Our target is a minimum direct gap of 3.301 eV for GeO2 (Cc), within 0.004 eV. We vary the biaxial strain in the (001) plane and calculate each setting with PBE in VASP 6.6.1. We restrict the search to -1.5, -0.75, 0, +0.75 and +1.5 %, since these are the only settings at which a run is possible.

At 0 %, our first run yields 3.345 eV. The value lies above the target. A single run gives no direction, so we add a second run at −1.5 %, which gives 3.382 eV. We fit a straight line to the last two runs and read off about +1.78 %. The run at +1.5 %, nearest to that, gives 3.299 eV. With this value inside the tolerance, the search is complete after three runs.